Among 13 crystals that contain lanthanum, one with a bulk modulus of 181 GPa, within 4 GPa, is to be found. Candidates are calculated one by one with MACE-MPA-0 in MACE.

Before the search, we gather the volume per atom of each candidate from earlier calculations into a table.

| candidate | volume per atom (Å³) |
|---|---|
| La2Al6AuPt (Cm) | 20.7 |
| La4ZrHf2O12 (R-3) | 13.9 |
| La2GaInNi8 (P-6m2) | 15.6 |
| La2Al8Fe (P4/mmm) | 19.7 |
| LaScO3 (P2/m) | 14.3 |
| La2VAlO6 (P4/mmm) | 11.7 |
| CaLaMg4 (F-43m) | 28.5 |
| LaTiSO6 (P312) | 12.2 |
| KLaHf2Se6 (P4/mmm) | 28.0 |
| LaYSc2O6 (Fm-3m) | 13.2 |
| La2MgZrO6 (P2_1/c) | 13.6 |
| LaCeH6 (R-3m) | 10.3 |
| RbLaSn2O6 (P4/mmm) | 14.0 |

Since earlier results for crystals that contain lanthanum show the bulk modulus mostly falling as the volume per atom rises, we choose candidates with this in mind. A calculation for KLaHf2Se6 comes first and yields 58 GPa. Too low. We therefore choose La2VAlO6, whose volume per atom is smaller (11.7 Å³), and find 183 GPa. This crystal meets the requirement, and we stop here after two runs.